Search across 10 crystals of space group R-3m. Target Debye temperature: 463.6 K ± 10.0 K. Each candidate is run with PET-OMat-S in UPET 0.3.1. Volume per atom of the candidates, from earlier calculations:

```
candidate	volume per atom (Å³)
Ga4As3	20.0
PdRuSi4	15.7
Zr2FeAu3	18.1
PtSnO2	15.1
Fe2CoPd	12.6
CrW4	15.4
CoNi2Ru	11.8
Y6ScInN8	14.1
SrSnSe2	30.0
CoPdSe2	18.6
```

The choice follows a trend seen before in crystals of space group R-3m. A larger volume per atom there mostly means a lower Debye temperature.

The first crystal calculated is Zr2FeAu3, with a Debye temperature of 221.2 K. This lies below the target. A crystal with a smaller volume per atom is tried next: CoNi2Ru, at 11.8 Å³. The result is 475.4 K. A straight line through the last two results puts the target at a volume per atom of about 12.1 Å³. Closest remaining: Fe2CoPd (12.6 Å³), giving 301.2 K. After three runs, the search stops here. The trend in the results and the search rule place the wanted volume per atom between 11.8 Å³ and 12.6 Å³, and no untried crystal has a value there. The nearest was CoNi2Ru's, at 475.4 K.